# Tuning the mean nearest-neighbour distance of SnO2 (Pbcn) by biaxial strain in the (001) plane

I want to know at what biaxial strain in the (001) plane the mean nearest-neighbour distance of SnO2 (Pbcn) comes to 2.0562 Å, within 0.0010 Å, and I determine this from PBEsol calculations run in the unnamed code. I can run the calculation at 0, +0.8, +1.6 and +2.4 % and at no other setting.

Starting point: +2.4 %, with a result of 2.0605 Å. The value so far is too high. Since stretching a crystal usually moves its atoms apart, I moved to +1.6 %, which gave 2.0563 Å. The result is within tolerance of the target, so no further runs are needed. Total: two runs.